Task: find the biaxial strain in the (111) plane that brings the volume per atom of Li (bcc) to 19.62 Å³. The result may deviate by 0.03 Å³. We compute with PBEsol in the unnamed plane-wave code. The available settings are -2.25, -1.5, -0.75 and 0 %. No others can be used.

The search begins at 0 %. This gives 20.25 Å³.

The value so far is too high. We know that stretching a crystal usually gives it more volume. The next setting is therefore -0.75 %. It gives 20.04 Å³.

The linear estimate from the last two runs is about -2.25 %. We run the nearest setting, -2.25 %. The result is 19.61 Å³.

The target of 19.62 Å³ is met within the tolerance. The search stops here.